**Selecting one of the crystals with the rock-salt structure by its transverse speed of sound**

The question is which of 10 crystals with the rock-salt structure has a transverse speed of sound of 2.0 km/s, within 0.1 km/s. The transverse speed of sound was calculated for one candidate at a time, with MACE-MPA-0 in MACE 0.3.16.

Earlier calculations provide the mean nearest-neighbour distance for every candidate, as shown in the following table.

| candidate | mean nearest-neighbour distance (Å) |
|---|---|
| HfN | 2.2668 |
| LaO | 2.5500 |
| TiB | 2.2493 |
| ScSe | 2.7296 |
| LaSe | 3.0504 |
| AlSe | 2.7277 |
| LaS | 2.9388 |
| GeSe | 2.8310 |
| TaC | 2.2349 |
| BaTe | 3.5413 |

Earlier results for crystals with the rock-salt structure show that those with a larger mean nearest-neighbour distance mostly have a lower transverse speed of sound, and this is used to guide the choice of candidates.

Starting with LaO, the result is 2.9 km/s. The value is too high. Moving to a larger mean nearest-neighbour distance, the next candidate was LaSe, with 3.0504 Å, and it gave 2.3 km/s. That is too high, so the next candidate should have a larger mean nearest-neighbour distance: BaTe, at 3.5413 Å. It gave 2.0 km/s. With this result, the crystal sought has been found, after three runs.